The search is for one of 12 sheets that contain titanium with an ionisation energy of 10.5 eV, give or take 0.1 eV. Each candidate is calculated in turn with PBE+D3(BJ) in GPAW 26.7.0.

Earlier calculations already give the band gap of each candidate, as listed below.

| candidate | form | band gap (eV) |
|---|---|---|
| TiCdCl6 | 2 layers | 1.98 |
| ZrHf2Ti2S10 | single layer | 0.60 |
| Zr2TiSe3S3 | 2 layers | 0.16 |
| TiWMoS6 | single layer | 0.33 |
| Hf4TiS10 | 2 layers | 0.61 |
| TiPbBr6 | single layer | 1.49 |
| TiPbI3Cl3 | single layer | 1.22 |
| TiS3 | single layer | 0.29 |
| TiSnF8 | 2 layers | 3.76 |
| TiSn2S6 | single layer | 0.60 |
| TiSn3Se8 | 2 layers | 0.17 |
| Ti2SeS3 | single layer | 0.40 |

Past results for sheets that contain titanium point the way, since a larger band gap in these crystals has mostly come with a higher ionisation energy.

Our first calculation, for ZrHf2Ti2S10, gives 6.1 eV. That falls short of the target, which points to a larger band gap. The choice is TiSnF8, with a band gap of 3.76 eV, and it comes out at 10.5 eV. That matches the target of 10.5 eV, so this crystal is the one the search was after.